To find a density of 9.26 g/cm³ within 0.30 g/cm³ among 12 crystals of space group Pmmn, the candidates are calculated one by one with PET-MAD-S 1.6 in UPET 0.3.1. The table below lists each candidate together with its mean atomic mass, which is known beforehand.

| candidate | mean atomic mass (u) |
|---|---|
| ZrTiGe2 | 71 |
| TaNbN2 | 75 |
| Hf2CN | 96 |
| Hf2SiC | 99 |
| AgAu3 | 175 |
| CaCo2O4 | 32 |
| TiTa | 114 |
| TiNb | 70 |
| ZrHfGe2 | 104 |
| NbNi3 | 67 |
| LiPb | 107 |
| TiV | 49 |

Within crystals of space group Pmmn, earlier results link a higher mean atomic mass to a higher density in most cases. The candidates are chosen accordingly.

First, TiTa is calculated, giving a density of 10.74 g/cm³.

This result is too high, so the next candidate has a lower mean atomic mass: Hf2SiC, with 99 u. It gives 10.58 g/cm³.

Too high a value calls for a lower mean atomic mass, so TaNbN2 (75 u) follows. It gives 11.71 g/cm³.

With TaNbN2, the result moved away from the target. The mean atomic mass is therefore not all that counts, and further candidates are needed. To bring the value down, the next candidate is TiV, with a lower mean atomic mass of 49 u. Its result is 5.43 g/cm³.

A straight line through the previous two results reaches the target at a mean atomic mass of about 65 u. Calculating NbNi3, the closest remaining candidate at 67 u, gives 9.26 g/cm³.

This crystal fulfils the condition, which concludes the search.